Tuning the band gap of Al4C3 (R-3m) by means of the strain along [0001] under uniaxial stress

Target: a band gap of 1.242 eV for Al4C3 (R-3m), within 0.004 eV. The setting varied is strain along [0001] under uniaxial stress, and each run is carried out with PBEsol in Quantum ESPRESSO 7.5. The workflow supports runs at the following settings only: 0, +1, +2 and +3 %.

At +1 %, the initial run yields 1.227 eV. Since the value is too low and one run gives no sense of direction, +2 % is tried next. The result is 1.200 eV. Drawing a straight line through the two most recent points suggests about +0.4 %. The closest setting that can be used is 0 %, yielding 1.241 eV. The result is close enough to 1.242 eV, and the search stops here after three runs.